**Screening crystals of space group R32 that contain oxygen for a target minimum direct gap**

For 12 crystals of space group R32 that contain oxygen, the minimum direct gap is calculated with r2SCAN+rVV10 in VASP, candidate by candidate, until one reaches 3.577 eV within 0.100 eV. The crystal structures were relaxed beforehand with a different method, PBE. Each candidate's mean atomic mass is available in advance and appears in the table below.

| candidate | mean atomic mass (u) |
|---|---|
| BaSc2TiO6 | 37.1 |
| CeIn2PbO6 | 67.3 |
| CeAl2PbO6 | 49.7 |
| HfAl2PbO6 | 53.6 |
| MgHfAl2O6 | 35.3 |
| CaHfAl2O6 | 36.9 |
| BaHfAl2O6 | 46.6 |
| GeO2 | 34.9 |
| BaSc2HfO6 | 50.2 |
| SrHfAl2O6 | 41.6 |
| SnO2 | 50.2 |
| CO2 | 14.7 |

In crystals of space group R32 that contain oxygen, the minimum direct gap is mostly smaller when the mean atomic mass is higher, as earlier results show. The search uses this trend to pick candidates. First calculated is CaHfAl2O6. Its minimum direct gap comes out as 4.326 eV. To lower the result, the search moves to a higher mean atomic mass, choosing SrHfAl2O6 (41.6 u). Its result is 4.159 eV. Linear estimate from the last two results: a mean atomic mass of about 58.0 u. Nearest candidate left: HfAl2PbO6, with 53.6 u, giving 3.543 eV. With this value inside the tolerance, the crystal is the one sought, and the workflow finishes after three runs.